Finding a crystal with a wanted bulk modulus among crystals of space group I4/mmm

Which of 10 crystals of space group I4/mmm has a bulk modulus of 103 GPa, within 5 GPa? We calculate the bulk modulus for one candidate at a time with PET-OMat-S in UPET.

The mean nearest-neighbour distance of every candidate is known from earlier calculations. The table lists them.

```json
[
  {"candidate": "Co3Pt2Si10", "mean nearest-neighbour distance (Å)": 2.35},
  {"candidate": "LaMnBiAs", "mean nearest-neighbour distance (Å)": 2.89},
  {"candidate": "AlGaFe4Co6", "mean nearest-neighbour distance (Å)": 2.46},
  {"candidate": "Na5Cd2As3", "mean nearest-neighbour distance (Å)": 2.96},
  {"candidate": "Co3Pd2Pt2", "mean nearest-neighbour distance (Å)": 2.58},
  {"candidate": "AlMo2", "mean nearest-neighbour distance (Å)": 2.68},
  {"candidate": "Ti2AlAg", "mean nearest-neighbour distance (Å)": 2.83},
  {"candidate": "Ta2NbC3", "mean nearest-neighbour distance (Å)": 2.23},
  {"candidate": "CeGa2Co2", "mean nearest-neighbour distance (Å)": 2.53},
  {"candidate": "SrVP2", "mean nearest-neighbour distance (Å)": 2.65}
]
```

Earlier results on crystals of space group I4/mmm show mean nearest-neighbour distance and bulk modulus moving in opposite directions in most cases. So a larger mean nearest-neighbour distance points to a lower bulk modulus.

First comes LaMnBiAs, with a result of 60 GPa. This lies below the target. We move to a smaller mean nearest-neighbour distance and pick Ti2AlAg (2.83 Å). It gives 107 GPa. The target was 103 GPa, and this crystal meets it. We stop after two runs.